The band gap of Si2GeO6 (C222) as a function of pressure

The question considered here is the pressure at which Si2GeO6 (C222) attains a band gap of 4.362 eV, with a tolerance of 0.010 eV. Calculations with LDA, carried out in SIESTA, are used to answer it. Prior to these calculations, the structures had been relaxed with PBEsol. Calculations are available only at 0, 3, 6 and 9 GPa.

Starting at 0 GPa, the calculation gives 4.212 eV. A value that is too low at the very edge of the range leaves only one direction open. Accordingly, 6 GPa is tried next, with a result of 4.451 eV. The last two results, joined by a straight line, point to about 3.8 GPa. The nearest available setting is used, at 3 GPa, and gives 4.356 eV. With this result inside the tolerance, the search is complete after three runs.